Problem: for Zn4TeSeS2 (Cm), which thickness of a film with (010) faces brings the minimum direct gap to 2.60 eV within 0.03 eV? Each trial is a PBE calculation in Quantum ESPRESSO. The available settings are limited to 4, 6.1, 8.1 and 10.1 Å.

The first run, at 6.1 Å, gives 2.06 eV. Too low. A single run does not tell the direction, so we try 8.1 Å as well and get 2.03 eV. Wrong direction. Going to 4 Å, on the other side, gives 2.59 eV. Close enough to 2.60 eV, within the tolerance. Done.

The complete sequence of runs is given in the table that follows.

```
thickness (Å)	minimum direct gap (eV)
6.1	2.06
8.1	2.03
4	2.59
```